The aim of this part of the work was to locate the biaxial strain in the (100) plane for which the volume per atom of MgZnO2 (Pmma) equals 11.553 Å³ within a tolerance of 0.020 Å³. The calculations were carried out with PBE+D3(BJ) in VASP 6.6.1. Since runs are possible only at -2, -1, 0, +1 and +2 %, the answer is restricted to these values.

The first calculation, at 0 %, gives 11.308 Å³. It is known that stretching a crystal usually gives it more volume. As the current result was too low, this pointed to +1 % as the next setting, and the run there gave 11.434 Å³. Drawing a straight line through the last two points suggests that the target is reached at roughly +1.9 %. At the nearest available setting, +2 %, the calculation yields 11.562 Å³. This value lies within the tolerance, so the search was complete after three runs.

For completeness, every run discussed in this section is collected in the following table, arranged in the order in which it was carried out.

```
strain (%)  volume per atom (Å³)
0                         11.308
1                         11.434
2                         11.562
```